### How the biaxial strain in the (0001) plane must be set to reach the wanted density in Ti3Bi (P6_3/mmc)

Task: determine the biaxial strain in the (0001) plane for which the density of Ti3Bi (P6_3/mmc) equals 7.650 g/cm³ to within 0.020 g/cm³, using PBE calculations in Quantum ESPRESSO 7.5. Only -2, -1, 0, +1 and +2 % may be used as settings for the runs.

We start at 0 % and obtain 7.769 g/cm³. At present the value is too high. It is known that stretching a crystal usually lowers its density, so the search moves to +1 %. This gives 7.681 g/cm³. Since the last step did not go far enough, +2 % is tried next, giving 7.596 g/cm³. Between the neighbouring settings +1 % and +2 % the result passes 7.650 g/cm³, but neither comes within the tolerance. The best available is +1 %, giving 7.681 g/cm³. Drawing a straight line between the two results, the target would be reached at about +1.4 %.